At which biaxial strain in the (001) plane does Ge2SiN4 (P2_1/m) reach a band gap of 2.851 eV, within 0.020 eV? We determine this by PBE+D3(BJ) calculations with Quantum ESPRESSO. All structures come from a preceding relaxation carried out with PBEsol. The runs can only be carried out at the following settings: -1.5, -0.75, 0, +0.75 and +1.5 %.

The first run, at 0 %, gives 2.961 eV. The value is above the target. A single run does not show the direction, so we try +1.5 % next and obtain 2.740 eV. From a linear estimate through the two most recent runs, the target should lie at about +0.75 %. The next run is at +0.75 %, the nearest available setting, and gives 2.857 eV. Since this value is within the tolerance, we stop here, after three runs.

All of the runs discussed so far are gathered below, in the order in which they were made.

```
strain (%)  band gap (eV)
0                   2.961
1.5                 2.740
0.75                2.857
```